This entry tracks the search for the share of S replaced by Se that brings the lattice parameter a of ZrHf3S8 (single layer) to 3.6416 Å, within 0.0070 Å, using rev-vdW-DF2 calculations in CP2K. We only have calculations at 0, 12.5, 62.5, 75 and 100 %, so those are the settings to choose from.

Starting at 100 %, we get 3.7622 Å.

An extreme setting was tried first. The value there is too high. Only one direction is left open. Setting 75 % is run next. It yields 3.7271 Å.

A linear estimate from the last two runs points to about 14 %. We use 12.5 %, the closest setting available, and get 3.6438 Å.

That counts as a match for the target, and the search ends here after three runs.